One of 9 crystals of space group Amm2 is wanted with a longitudinal speed of sound of 5.5 km/s, within 0.1 km/s. Candidates are calculated one at a time with LDA, using CP2K 2026.2. The table below gathers the volume per atom of each candidate, taken from earlier calculations.

```
candidate     volume per atom (Å³)
Al2In2As3P                  24.131
Al4SbAs3                    23.781
AlGaIn2Sb3As                29.223
GaIn3BiAs3                  28.387
Ca2AlSb                     26.790
Ca2InSb                     28.143
GaIn3SbAs3                  27.769
Ca2CdSb                     27.840
Cd4Te3Se                    31.991
```

For crystals of space group Amm2, previous calculations show that those with a larger volume per atom usually have a lower longitudinal speed of sound, and the search makes use of this trend.

For GaIn3SbAs3, the first crystal tried, the result is 4.0 km/s. That is too low, so the next candidate should have a smaller volume per atom: Al4SbAs3, with 23.781 Å³. It gives 5.5 km/s. The result sits close enough to the target to settle the matter, and the search ends with this crystal after two runs.